Using GPAW with PBEsol, we locate the biaxial strain in the (001) plane at which InAuS3 (Cc) reaches a density of 5.856 g/cm³ to within 0.010 g/cm³. The available settings are limited to -1.5, -0.75, 0, +0.75 and +1.5 %.

We start at -0.75 % and obtain 5.936 g/cm³.

The current value is too high. Since stretching a crystal usually lowers its density, the next run uses +0.75 % and gives 5.787 g/cm³.

A linear estimate from the last two runs places the target near +0.06 %. We run the closest available setting, 0 %, and obtain 5.860 g/cm³.

The search therefore ends after three runs, since the result falls within the tolerance.